Finding the biaxial strain in the (110) plane that gives MgZnTe2 (P-4m2) the band gap I want

To find the biaxial strain in the (110) plane at which MgZnTe2 (P-4m2) has a band gap of 2.161 eV (within 0.010 eV), I ran a series of HSE06@PBE calculations with GPAW. The crystal structures were relaxed beforehand with PBE. Runs are only possible at 0, +0.8, +1.6 and +2.4 %, so the answer has to come from one of those settings.

Starting at 0 %, the calculation yields 2.245 eV. The first run used the setting at the very end of the range, and its result was too high, so the search continued with the settings on the only side left, beginning with +1.6 %. It gave 2.135 eV. The target is bracketed by the runs at 0 % and +1.6 %. Trying +0.8 %, which lies between the two, gives 2.190 eV. The search ends without a match. Between +0.8 % and +1.6 %, two adjacent settings, the result passes through 2.161 eV, but neither falls within the tolerance. The nearer of the two is +1.6 %, giving 2.135 eV, and a linear estimate places the target near +1.22 %.